We look for the share of Ga replaced by Al that gives GaN (wurtzite) a band gap of 6.2 eV, to within 0.1 eV, using PBE0@PBE in GPAW 26.7.0. Before these calculations, another method, PBEsol, relaxes the crystal structures. The only settings we can calculate are 0, 12.5, 50, 75 and 100 %.

The run at 0 % gives 3.9 eV.

The value from the first run, at an end of the range, is too low. The search therefore continues on the remaining side with 12.5 %, and the result is 4.1 eV.

Right direction, too short a step. The next run at 50 % gives 5.0 eV.

We fit a straight line to the last two runs, which hits the target near 100 %. The run at 100 %, closest to that, gives 6.2 eV.

That is within the tolerance. The search takes four runs in total.

Here are the runs from this entry, in the order they ran.

| share replaced (%) | band gap (eV) |
|---|---|
| 0 | 3.9 |
| 12.5 | 4.1 |
| 50 | 5.0 |
| 100 | 6.2 |